Which of 11 crystals that contain antimony has an effective electron mass of 0.26 mₑ, within 0.01 mₑ? The effective electron mass is calculated with r2SCAN+D3(BJ) in VASP, one candidate at a time. The table below lists the band gap of every candidate, taken from earlier calculations.

```
candidate      structure  band gap (eV)
AuSbP2Se6             C2            1.3
Sb4Se3S3          P2_1/m            1.0
Sb2Se3              Pnma            1.1
Sb4Se3S3            P2/m            0.3
SbI3                P6_3            1.9
Bi3SbTe5S             Cm            0.5
GaSb3Te2Se2S2         Cm            0.5
InBi2SbTe6            Cm            0.5
Al2SbP             P-4m2            0.9
Sb2S2O              C2/m            1.4
BiSbS4                Cm            1.3
```

Earlier results for crystals that contain antimony show that those with a larger band gap mostly have a larger effective electron mass. This guides the choice.

Our first choice is Sb4Se3S3 (P2_1/m), and its effective electron mass is 0.34 mₑ.

Since the value is too high, we choose Al2SbP, whose band gap is smaller, at 0.9 eV. Its result is 0.26 mₑ.

No further crystals need to be checked, since this one is within the tolerance of the target.